**Selection of a crystal from crystals of space group P4/mmm that contain platinum by its maximum atomic spin moment**

We screen 13 crystals of space group P4/mmm that contain platinum for a maximum atomic spin moment of 3.4 μB, allowing 0.1 μB, with sequential PBEsol calculations in GPAW 26.7.0.

For each candidate, the volume per atom is known from earlier calculations, as the following table shows.

```
candidate	volume per atom (Å³)
LiFePt2	13.38
MnCoPt6	14.37
Al2CoPt	12.91
Fe6PdPt	12.50
Fe6PtGe	11.94
Fe5CoNiPt	11.71
Fe9Ni2Pt	11.68
Mn2Pd5Pt	14.34
FeCuPt2	13.53
Fe2PtIr	13.11
Co2PtSi3	11.73
Fe5Co3Pt2	12.08
FePd6Pt	14.37
```

Earlier results for crystals of space group P4/mmm that contain platinum show that those with a larger volume per atom mostly have a larger maximum atomic spin moment, and this guides the choice of candidates.

Our first calculation, for Fe6PdPt, gives 2.7 μB. This is too low, so we turn to a crystal with a larger volume per atom: Fe2PtIr, with a volume per atom of 13.11 Å³, gives 2.7 μB. A larger volume per atom should raise the result, so we calculate FeCuPt2, with 13.53 Å³, and find 3.1 μB. The value falls short of the target. We therefore choose Mn2Pd5Pt, whose volume per atom is larger at 14.34 Å³, and obtain 3.7 μB. The search ends here without a match. Taken together with the rule that guides the search, the results so far place the wanted crystal at a volume per atom between 13.53 Å³ and 14.34 Å³, yet none of the untried candidates lies in that range. The closest result is that of FeCuPt2, with 3.1 μB.